### Finding the share of Al replaced by Ag that gives Al (fcc) a target lattice parameter a

The question here is at which share of Al replaced by Ag the lattice parameter a of Al (fcc) reaches 4.0449 Å, within 0.0050 Å, and we answer it with PBE calculations in VASP 6.6.1. The settings open to us are 0, 25, 50, 75 and 100 %, and no runs are possible in between.

The search begins at 25 %, where the value is 4.0778 Å. This is too high, and a single run does not tell us which way to go, so a second run is made at 50 %. It gives 4.0820 Å.

That moved away from the target, so we turn around and try 0 %, which yields 4.0421 Å. The result is within the tolerance, which completes the search after three runs.